Task: find which of 15 films with (010) faces that contain tantalum has a surface energy of 1.647 J/m² within 0.020 J/m², calculating the surface energy with EAM in LAMMPS for one candidate at a time. The table lists the mean nearest-neighbour distance of every candidate, as known from earlier calculations.

\begin{tabular}{lrrr}
\hline
candidate & crystal structure & film & mean nearest-neighbour distance (Å) \\
\hline
TiTa(010) & Cmmm & 9.2 Å & 2.802 \\
TaW2Mo2(010) & Fmm2 & 9.1 Å & 2.728 \\
TaMo4(010) & Fmmm & 4.5 Å & 2.698 \\
Ta2Mo3(010) & Fmmm & 4.6 Å & 2.712 \\
TaW2Mo3(010) & Cmm2 & 4.5 Å & 2.703 \\
TaMo(010) & Cmmm & 14.0 Å & 2.755 \\
ZrTaMo(010) & Cmmm & 13.9 Å & 2.797 \\
TaWMo(010) & Amm2 & 6.8 Å & 2.737 \\
TaW3(010) & Cmmm & 6.8 Å & 2.739 \\
TaW2(010) & Fmmm & 4.6 Å & 2.719 \\
TiTa3(010) & Cmmm & 4.7 Å & 2.773 \\
TaMo5(010) & Cmmm & 13.5 Å & 2.732 \\
Ta3WMo2(010) & Amm2 & 4.8 Å & 2.725 \\
Ta3Mo2(010) & Fmmm & 6.9 Å & 2.763 \\
Ta2WMo(010) & Immm & 9.2 Å & 2.750 \\
\hline
\end{tabular}

The choice is guided by earlier results for films with (010) faces that contain tantalum: a larger mean nearest-neighbour distance mostly means a lower surface energy.

1. First: TaMo4(010), giving 2.135 J/m².
2. The result is too high. Ta3Mo2(010), with the larger mean nearest-neighbour distance of 2.763 Å, follows and gives 2.056 J/m².
3. Too high, hence TiTa(010), with mean nearest-neighbour distance 2.802 Å, which is larger. It gives 1.654 J/m².

This matches 1.647 J/m² within the tolerance, so this crystal is the one looked for.